Among 11 crystals of three elements, we look for an effective hole mass of 2.94 mₑ within 0.10 mₑ. Candidates are run one after another, with LDA in CP2K.

We already have the minimum direct gap of every candidate from earlier calculations. The table shows them.

| candidate | structure | minimum direct gap (eV) |
|---|---|---|
| CdSiAs2 | I-42d | 0.7 |
| CuAsF4 | R-3m | 0.8 |
| MgSiO3 | Pnma | 6.1 |
| B3Sb2As | Imm2 | 1.3 |
| Na2GeO3 | Cmc2_1 | 3.5 |
| ZrGeO4 | Cmmm | 1.3 |
| AlIn6P7 | I-4m2 | 0.8 |
| In4Se3S | Cm | 0.3 |
| SiPbC2 | P3m1 | 1.7 |
| Al4AsP3 | P3m1 | 2.0 |
| InBN2 | P3m1 | 0.9 |

Earlier results for crystals of three elements show that a larger minimum direct gap mostly goes with a larger effective hole mass. This guides the choice.

For CdSiAs2, the first candidate, the effective hole mass is 0.11 mₑ. This is too low, so we pick a crystal with a larger minimum direct gap: Na2GeO3, at 3.5 eV. It gives 2.93 mₑ. The result meets the target of 2.94 mₑ, so this is our crystal.